# Finding a crystal with a chosen ionisation energy among sheets that contain bromine

The target is an ionisation energy of 5.569 eV, within 0.080 eV, among 9 sheets that contain bromine. Calculations with PBE+D3(BJ) in the unnamed plane-wave code were done for one candidate at a time.

The table below lists the mean nearest-neighbour distance of each candidate, taken from earlier calculations.

| candidate | form | mean nearest-neighbour distance (Å) |
|---|---|---|
| CaCdBr4 | single layer | 2.826 |
| IrBr3 | 2 layers | 2.498 |
| AlBr3 | 2 layers | 2.509 |
| LiBiBr2Cl2 | 2 layers | 2.664 |
| CdBr2 | single layer | 2.799 |
| Nb2SeS3Br4 | 3 layers | 2.429 |
| AuBr | 2 layers | 2.491 |
| HfBrN | single layer | 2.334 |
| CrBr2 | 4 layers | 2.527 |

For sheets that contain bromine, earlier results suggest that a larger mean nearest-neighbour distance usually goes with a higher ionisation energy. This trend helped to decide which candidate to try next.

First, Nb2SeS3Br4 was calculated, and the result is 5.412 eV. The result falls short of the target, so AuBr was chosen for its larger mean nearest-neighbour distance (2.491 Å). It gives 5.288 eV. The rule of thumb does not work for AuBr, whose result moved away from the target. The mean nearest-neighbour distance is evidently not the whole story, and the search goes on. Since the result is too low, I moved to AlBr3, whose mean nearest-neighbour distance is larger at 2.509 Å, and this gives 6.948 eV. As this is too high, a crystal with a smaller mean nearest-neighbour distance was needed, and IrBr3, at 2.498 Å, gives 5.612 eV. As this falls within the tolerance, this crystal is the one sought, and no further crystals were examined.